## Selecting from crystals that contain gallium by maximum zone-centre phonon frequency without LO shift

The question is which of 13 crystals that contain gallium has a maximum zone-centre phonon frequency without LO shift of 610.8 cm⁻¹, within 20.0 cm⁻¹. The maximum zone-centre phonon frequency without LO shift is calculated with PET-OMat-S in UPET 0.3.1, one candidate at a time. Already known for each candidate is the mean atomic mass, listed as follows.

<table>
<tr><th>candidate</th><th>mean atomic mass (u)</th></tr>
<tr><td>Ga3Ge2BiS8 (C222)</td><td>58.56</td></tr>
<tr><td>GaAs (wurtzite)</td><td>72.32</td></tr>
<tr><td>AlGa2As2N (Imm2)</td><td>55.05</td></tr>
<tr><td>AlGaInP3 (Imm2)</td><td>50.74</td></tr>
<tr><td>GaInO3 (P6_3/mmc)</td><td>46.51</td></tr>
<tr><td>SrTiGa4 (P6/mmm)</td><td>69.06</td></tr>
<tr><td>Ga2Mo3 (P4/mbm)</td><td>85.46</td></tr>
<tr><td>Ta2GaMo (Heusler)</td><td>131.89</td></tr>
<tr><td>TiGa5Fe2 (I4/mmm)</td><td>63.52</td></tr>
<tr><td>Ga2InSbAs2 (Cm)</td><td>87.64</td></tr>
<tr><td>Ga4CuIr (I422)</td><td>89.11</td></tr>
<tr><td>Ga2GeTe2Se2 (I-4m2)</td><td>89.32</td></tr>
<tr><td>GaB3Sb2AsP (Pm)</td><td>56.45</td></tr>
</table>

Earlier results for crystals that contain gallium show that those with a higher mean atomic mass mostly have a lower maximum zone-centre phonon frequency without LO shift. The choice of candidate follows this rule.

1. For Ga2GeTe2Se2, the first candidate, the maximum zone-centre phonon frequency without LO shift comes out as 182.8 cm⁻¹.
2. The result is too low, which points to a lower mean atomic mass. The next candidate is therefore GaInO3, with a mean atomic mass of 46.51 u, and it gives 625.7 cm⁻¹.

This crystal matches the target, and the search ends here.